### Searching crystals of three elements for a target longitudinal speed of sound

The task: find one of 10 crystals of three elements whose longitudinal speed of sound is 3.001 km/s, within 0.200 km/s. We calculate candidates one by one with PET-MAD-S 1.6 in UPET 0.3.1. Earlier calculations give the mean nearest-neighbour distance of each candidate. The table lists them.

| candidate | structure | mean nearest-neighbour distance (Å) |
|---|---|---|
| Nb2AlN3 | C2/m | 2.08 |
| MgCuAg | Imma | 2.68 |
| LuScF6 | P2/m | 2.13 |
| Ta2NbC3 | Immm | 2.22 |
| Li2Ag3Au3 | P-3m1 | 2.77 |
| BaWS4 | I4_1/a | 2.37 |
| HfNbC2 | P-6m2 | 2.27 |
| Al3GaP4 | Pm | 2.37 |
| VMoN2 | Pnnm | 2.11 |
| BaW2S6 | C2/m | 2.42 |

We draw on earlier results for crystals of three elements. In these, a larger mean nearest-neighbour distance mostly means a lower longitudinal speed of sound. That steers the choice. Candidate one is LuScF6. The calculation gives 5.324 km/s. This is too high. So we pick a crystal with a larger mean nearest-neighbour distance: BaW2S6, with 2.42 Å. It gives 3.960 km/s. Fit a straight line to the last two results. The target sits at a mean nearest-neighbour distance of about 2.62 Å. MgCuAg, with 2.68 Å, is the best match left and yields 4.544 km/s. MgCuAg breaks the rule of thumb. Its result moves away from the target. The mean nearest-neighbour distance alone does not decide. We continue. We need a lower value, so we move to a larger mean nearest-neighbour distance. Li2Ag3Au3 has 2.77 Å and gives 3.128 km/s. This is within the tolerance of the target, and the search stops after four runs.